Goal for Al2PN (R3m): find the share of Al replaced by In that gives a lattice parameter c of 18.819 Å, to within 0.090 Å. Runs are done in SevenNet at the SevenNet-l3i5 level. The available settings are 0, 25, 62.5, 75 and 100 %, and no others can be run.

The first setting tried is 0 %, which gives 17.384 Å. Too low on the first run, which already used an extreme setting. The remaining choices all lie on one side. Trying 62.5 %: 18.426 Å. The last two runs, joined by a straight line, put the target near 86 %. Next is 75 %, the nearest available, with 18.759 Å. Close enough to 18.819 Å. Stopped after three runs.

The table gives every run from this search, in order of execution.

```
share replaced (%)   c (Å)
0                   17.384
62.5                18.426
75                  18.759
```